Using r2SCAN in VASP, we calculate the band gap of candidates from a set of 13 crystals of space group P-4m2 that contain tin, one at a time, until one lies within 0.06 eV of 0.56 eV. Here are the volumes per atom of the candidates, all from earlier calculations.

| candidate | volume per atom (Å³) |
|---|---|
| Mg2SnP2 | 21.065 |
| GeSnPb2 | 35.248 |
| CdSnS2 | 29.492 |
| Y2Pt2GeSn | 23.112 |
| Hf4SiGeSn2O16 | 12.042 |
| CdSnSb2 | 34.960 |
| Ca3Hf3Sn2C2 | 20.662 |
| CdSnSe2 | 33.343 |
| WSnS4 | 20.712 |
| SiSnC2 | 12.988 |
| SiGeSn2 | 27.931 |
| KLiSnN2 | 17.142 |
| ZrTiPd2Sn2 | 20.579 |

Among crystals of space group P-4m2 that contain tin, a larger volume per atom mostly goes with a smaller band gap, according to earlier results. That helps us decide which candidate to try. For WSnS4, the first crystal we try, the result is 0.00 eV. To bring the result up, we choose KLiSnN2, whose volume per atom of 17.142 Å³ is smaller. Its result is 0.87 eV. Drawing a straight line through the last two points, we expect the target near a volume per atom of 18.414 Å³. We pick ZrTiPd2Sn2 (20.579 Å³), the nearest remaining, and get 0.56 eV. With this result, the crystal we were after has been found.